Which of 12 crystals of four elements has a minimum direct gap of 1.369 eV, within 0.100 eV? To answer this, the minimum direct gap is calculated with PBE in VASP for one candidate after another. The calculations were performed on crystal structures previously relaxed with LDA.

Each candidate's mean atomic mass is already available and is shown in the table below.

```
candidate	structure	mean atomic mass (u)
Ba2ScTaO6	P4/mmm	60
LaNbPb2O6	Pmm2	74
LaYSc2O6	P-3m1	41
Pb3TeSeS	P3m1	143
Cd4PbSeS4	I-4m2	86
TaSn2BiO6	I4/m	72
Sc2AlInO6	R3	33
AlGaSbAs	P3m1	73
LuSc2BiO6	P4/mmm	57
HfSiGe2O8	C2/m	40
Al4InBN6	P3m1	26
Cs2Ge2Br3Cl3	Cm	76
```

For crystals of four elements, earlier results indicate that the minimum direct gap is mostly smaller where the mean atomic mass is higher. The choice of candidates follows this trend.

Starting with Sc2AlInO6, the calculated minimum direct gap is 3.856 eV. This is too high, so the next candidate has a higher mean atomic mass: Cs2Ge2Br3Cl3, whose mean atomic mass is 76 u. It gives 0.295 eV. A linear estimate puts the target at a mean atomic mass of about 63 u. Of the remaining crystals, Ba2ScTaO6 comes closest with 60 u, and its calculation gives 1.186 eV. A linear estimate from the last two results places the target near a mean atomic mass of 57 u. The closest remaining candidate is LuSc2BiO6 (57 u), which gives 1.413 eV. This crystal meets the requirement, and the search ends here.